**Finding the biaxial strain in the (0001) plane that gives NbW3Se8 (P-6m2) a chosen maximum zone-centre phonon frequency without LO shift**

My aim was to find the biaxial strain in the (0001) plane for which the maximum zone-centre phonon frequency without LO shift of NbW3Se8 (P-6m2) comes to 296 cm⁻¹ with an accuracy of 1 cm⁻¹. I did this with rVV10 in the unnamed plane-wave code. My calculations are limited to the settings 0, +1, +2 and +3 %.

I started at 0 % and got 302 cm⁻¹. The starting setting was already at the limit of the range, and the value was too high, so only one direction was left to search. The run with +2 % gave 290 cm⁻¹. A straight line through the last two runs reaches the target at about +1.0 %. The nearest setting I could use was +1 %, and it gave 296 cm⁻¹. Because this result is within the tolerance of the target, I did not need any further runs.